We look among 10 crystals that contain potassium for one whose maximum zone-centre phonon frequency without LO shift is 247.2 cm⁻¹, to within 20.0 cm⁻¹. Each candidate is calculated separately with r2SCAN in GPAW.

Here is the mean nearest-neighbour distance of each candidate, known from earlier calculations:

| candidate | structure | mean nearest-neighbour distance (Å) |
|---|---|---|
| KMgBi | P4/nmm | 3.22 |
| KInSe2 | P-4m2 | 2.75 |
| K2Ag2TeSe | P4mm | 3.04 |
| K2CdSiS4 | I-42m | 2.42 |
| K3Sb | P6_3/mmc | 3.53 |
| K2PdCl4 | P4/mmm | 2.58 |
| KAg2PS4 | I-42m | 2.34 |
| KMgP | P4/nmm | 2.89 |
| KZnP | P6_3/mmc | 2.71 |
| K2IBr | P4/mmm | 3.44 |

Earlier results for crystals that contain potassium show that those with a larger mean nearest-neighbour distance mostly have a lower maximum zone-centre phonon frequency without LO shift. That guides the choice here.

The first crystal calculated is K3Sb. Result: 136.9 cm⁻¹. The result is below the target, so we move to a smaller mean nearest-neighbour distance. KMgBi has 3.22 Å and gives 253.1 cm⁻¹. So this is the crystal we were looking for.